### The biaxial strain in the (001) plane required for a given maximum atomic spin moment of MnFeCo2Ni4 (Pmm2)

The aim is to establish the biaxial strain in the (001) plane for which the maximum atomic spin moment of MnFeCo2Ni4 (Pmm2) lies within 0.01 μB of 3.17 μB. To this end, runs at several settings were made with revTPSS in VASP. Structural relaxation preceded these calculations and was carried out with r2SCAN. The available settings are restricted to -4.5, -3, -1.5 and 0 %, and no intermediate values can be computed.

A first calculation at 0 % yields 3.28 μB. A value that is too high at the extreme setting used first confines the search to one side. Accordingly, the next run is made at -1.5 % and gives 3.26 μB.

Since the last result approached the target without reaching it, the setting is moved further on, to -4.5 %, yielding 3.17 μB. At -4.5 % the result, 3.17 μB, is within the required tolerance. The search is complete after three runs.